The task: find the share of F replaced by Cl at which Cs2SiF6 (Fm-3m) has a band gap of 6.01 eV, within 0.20 eV. We use r2SCAN+rVV10 in VASP for each run. We did not relax the structures with the same method. That step was done with r2SCAN. The calculations can be done at 0, 33.3, 50, 83.3 and 100 %. No other settings are available.

We start at 83.3 %. The result is 4.27 eV. We are below the target, but one run gives no direction. The second run, at 100 %, gives 3.82 eV.

From the last two runs, a linear estimate puts the target at about 19 %. We take 33.3 %, the closest available. It gives 6.11 eV. This is close enough to the target of 6.01 eV, and we stop after three runs.